**Finding the biaxial strain in the (0001) plane that gives CaYMg4 (P-6m2) a chosen strain normal to the plane**

What biaxial strain in the (0001) plane brings the strain normal to the plane of CaYMg4 (P-6m2) to -0.402 %? We accept anything within 0.090 % and find it with WC calculations in SIESTA. The settings we can run are -1.6, -0.8, +0.8 and +1.6 %, and those are the only ones available to us.

A first run at +1.6 % gives -0.884 %.
The result is too low. It helps to recall that a crystal that is stretched in a plane usually gets thinner across it. Following that, we try -0.8 %, which gives 0.431 %.
The linear estimate from the last two runs is about +0.72 %. We take +0.8 %, the nearest setting we have, which gives -0.439 %.
This result is close enough to the target of -0.402 %, which ends the search.